This section looks for one among 13 crystals that contain zinc with a maximum zone-centre phonon frequency without LO shift of 181.2 cm⁻¹, within 20.0 cm⁻¹. Candidates are calculated one at a time with PBEsol in GPAW.

The following table gives the mean atomic mass of every candidate. This property is known in advance.

\begin{tabular}{lrr}
\hline
candidate & structure & mean atomic mass (u) \\
\hline
HfZn & CsCl type & 121.9 \\
ZnGeCS & Pmm2 & 45.5 \\
SrZnF4 & P4/mmm & 38.2 \\
MnZn2Au & P4/mmm & 95.7 \\
ZnAgPS4 & I-4 & 47.5 \\
ZnAu & CsCl type & 131.2 \\
Zn2C & antifluorite & 47.6 \\
Mg3ZnF8 & Pmmm & 24.2 \\
ZnBeS2 & P-4m2 & 34.6 \\
ZnGeN2 & R3m & 41.5 \\
ZnPbAsP & P3m1 & 94.6 \\
Zn3SeS2 & I-4m2 & 56.5 \\
Zn2TeSe & R3m & 84.3 \\
\hline
\end{tabular}

Among crystals that contain zinc, the mean atomic mass and the maximum zone-centre phonon frequency without LO shift mostly move in opposite directions. So a higher mean atomic mass points to a lower maximum zone-centre phonon frequency without LO shift. This guides the next choice. The search begins with ZnBeS2, which gives 567.4 cm⁻¹. This is too high. So the next candidate should have a higher mean atomic mass. It is MnZn2Au, with a mean atomic mass of 95.7 u. It gives 238.4 cm⁻¹. This lies above the target. A crystal with a higher mean atomic mass is tried next: HfZn, at 121.9 u. The result is 168.9 cm⁻¹. This crystal fits. Three runs were made in all.